### Finding the biaxial strain in the (001) plane that gives TiPtSi2 (P2_1/m) a chosen density

At which biaxial strain in the (001) plane does TiPtSi2 (P2_1/m) have a density of 7.945 g/cm³, within 0.009 g/cm³? Calculations with PBEsol in Quantum ESPRESSO provide the answer. Runs exist for 0, +0.75, +1.5 and +2.25 % and for no other settings, so the question has to be answered on this grid.

At +0.75 %, the starting point, the result is 8.063 g/cm³. Our current result is too high. We know from physics that stretching a crystal usually lowers its density. This points to +1.5 % as the next setting, and the calculation gives 8.002 g/cm³.

A linear estimate based on the last two runs places the target at roughly +2.20 %. At +2.25 %, the closest setting we can use, the result is 7.940 g/cm³. The search ends here after three runs. At +2.25 % the value is 7.940 g/cm³, which meets the target.